Search over pressure for a target lattice parameter c in VW3Si4Ge4 (Imm2)

Calculations with SevenNet-0 in SevenNet are used to find the pressure at which the lattice parameter c of VW3Si4Ge4 (Imm2) equals 7.996 Å to within 0.003 Å. Calculations are restricted to the settings 0, 2.5, 5 and 7.5 GPa.

The initial calculation is made at 0 GPa and returns 8.062 Å.
The result so far is too high, and pressure usually shortens the lattice parameters. On that basis the search continues with 5 GPa, which returns 8.017 Å.
By a linear estimate the target lies at about 7.3 GPa. The nearest setting, 7.5 GPa, is run next and gives 7.998 Å.
This agrees with the target within tolerance, which ends the search.